We look among 9 films with (11-20) faces for one whose ionisation energy equals 6.56 eV to within 0.07 eV. Each candidate in turn receives an HSE03 calculation in VASP. We take the crystal structures from relaxations carried out beforehand with PBEsol. The following table gives, for every candidate, the band gap known from earlier calculations.

```
candidate          crystal structure                    film  band gap (eV)
SrCaAl4Si4(11-20)                  –  8 Å, Ca at the surface            0.8
AlGaInP3(11-20)                 P3m1                   4.0 Å            2.5
BN(11-20)                   wurtzite                   6.4 Å            4.8
In3SbAsP(11-20)                 P3m1                   6.5 Å            0.8
Cd2TeS(11-20)                      –  8 Å, Te at the surface            2.6
Pb4SeS3(11-20)                  R-3m                   8.4 Å            1.7
MgZnO2(11-20)                   P3m1                   8.2 Å            3.4
Ge2SnSe2S(11-20)                P3m1                   4.0 Å            1.4
Zn3BeSeS3(11-20)                P3m1                   5.6 Å            3.5
```

For films with (11-20) faces, previous results indicate that band gap and ionisation energy mostly rise together, so that a larger band gap points to a higher ionisation energy. This serves as a guide in the search. A first calculation, for AlGaInP3(11-20), returns 6.00 eV. The value lies below the target. We therefore choose MgZnO2(11-20), with a larger band gap of 3.4 eV, and obtain 6.57 eV. With this crystal the search reaches its goal. It takes two runs in all.